# Screening crystals of four elements for a chosen value of formation energy

Using revPBE+D3(BJ) in SIESTA 5.4.2, we calculate the formation energy of 14 crystals of four elements one at a time until one reaches −1.44 eV/atom, within 0.06 eV/atom.

The following table gives the mean nearest-neighbour distance of every candidate, as found in earlier calculations.

<table>
<tr><th>candidate</th><th>structure</th><th>mean nearest-neighbour distance (Å)</th></tr>
<tr><td>Cd5HgSe3S3</td><td>Pm</td><td>2.5625</td></tr>
<tr><td>K2AgSbCl6</td><td>Fm-3m</td><td>2.8753</td></tr>
<tr><td>CsPbI2Br</td><td>P4/mmm</td><td>3.2959</td></tr>
<tr><td>MgHg4Te4Se</td><td>R3m</td><td>2.7675</td></tr>
<tr><td>Al8Te2Se3S3</td><td>P3m1</td><td>2.4527</td></tr>
<tr><td>AlInSbAs</td><td>Pm</td><td>2.5770</td></tr>
<tr><td>Ga3SbAsP</td><td>Imm2</td><td>2.4668</td></tr>
<tr><td>Cs2AgSbCl6</td><td>Fm-3m</td><td>2.9098</td></tr>
<tr><td>BeHg4Te4Se</td><td>R3m</td><td>2.6675</td></tr>
<tr><td>ZnCd2Te2Se</td><td>P3m1</td><td>2.6230</td></tr>
<tr><td>SrMgTeSe</td><td>R3m</td><td>2.9265</td></tr>
<tr><td>Ga8Te2Se3S3</td><td>P3m1</td><td>2.4669</td></tr>
<tr><td>Cs2IBrO6</td><td>Cm</td><td>2.0760</td></tr>
<tr><td>Cs2SnPbBr6</td><td>P4/mmm</td><td>3.1536</td></tr>
</table>

Earlier results for crystals of four elements show that those with a larger mean nearest-neighbour distance mostly have a lower formation energy, and we use this to guide the choice of the next candidate.

The first candidate is SrMgTeSe, whose formation energy comes out at −1.54 eV/atom. As this falls short, the next choice is K2AgSbCl6, whose mean nearest-neighbour distance of 2.8753 Å is smaller, and its result is −1.45 eV/atom. The search is thus finished after two runs, since this crystal is the one we set out to find.